# Which of the crystals of space group I-4m2 that contain sulfur reaches the target band gap

The study searches 8 crystals of space group I-4m2 that contain sulfur for one with a band gap of 0.922 eV, within 0.060 eV. We compute the band gap for one candidate after another, using PBEsol in FLEUR. We take the crystal structures as relaxed with PBE and do not relax them again. The following table lists the mean atomic mass, known beforehand for every candidate.

| candidate | mean atomic mass (u) |
|---|---|
| Cd2PbSe2S | 104 |
| Zn4CdS5 | 53 |
| Cd2HgSe2S | 103 |
| Zn4PbS5 | 63 |
| GeBiSbS4 | 76 |
| Cd5Te2S3 | 91 |
| Pb5Te2S3 | 139 |
| MgCd2S3 | 58 |

The choice follows a trend in earlier results for crystals of space group I-4m2 that contain sulfur: a higher mean atomic mass usually comes with a smaller band gap.

1. For Pb5Te2S3, the first candidate, we obtain a band gap of 0.539 eV.
2. Since the value lies below the target, we choose a lower mean atomic mass and calculate Cd2PbSe2S (104 u), which gives 0.963 eV.

The search therefore ends with this crystal after two runs.